This part of the work searches over biaxial strain in the (001) plane for Ca2In (Pnma) until its volume per atom matches 31.716 Å³ to within 0.070 Å³, using PBEsol calculations in GPAW. Only -1, 0, +1 and +2 % are open to us as settings for the runs.

We started at -1 % and got 30.406 Å³.

So far the result is too low. Since stretching a crystal usually gives it more volume, we moved to 0 % next, and that gave 30.843 Å³.

From the last two points, a straight line hits the target at roughly +2.0 %. The closest setting on offer is +2 %, with a result of 31.721 Å³.

We are now within the tolerance of the target, so no further runs are needed. In total the search took three runs.